Which of 12 crystals of space group P4/mmm that contain chlorine has a volume per atom of 31.1 Å³ within 0.8 Å³? Volume per atom is calculated one candidate at a time with PBE in VASP.

Already known mean atomic mass per candidate:

| candidate | mean atomic mass (u) |
|---|---|
| Si2Cl | 30.5 |
| Zn2Cl | 55.4 |
| SnBr4Cl | 79.0 |
| ErCl | 101.4 |
| Sc2ICl | 63.1 |
| LaTlCl4 | 80.8 |
| WTe3Cl2 | 106.3 |
| Li2ICl | 44.1 |
| RuBrCl4 | 53.8 |
| Al2Cl | 29.8 |
| CsCdCl2 | 79.1 |
| NbCrCl | 60.1 |

Among crystals of space group P4/mmm that contain chlorine, those with a higher mean atomic mass have mostly had a larger volume per atom in earlier results, which guides the search.

For Si2Cl, the first candidate, volume per atom is 21.6 Å³. Since the result falls short, the next pick has a higher mean atomic mass: NbCrCl at 60.1 u, yielding 21.6 Å³. Below the target, so a higher mean atomic mass is tried next. CsCdCl2, at 79.1 u, gives 30.6 Å³. Close enough to 31.1 Å³, so this is the crystal sought.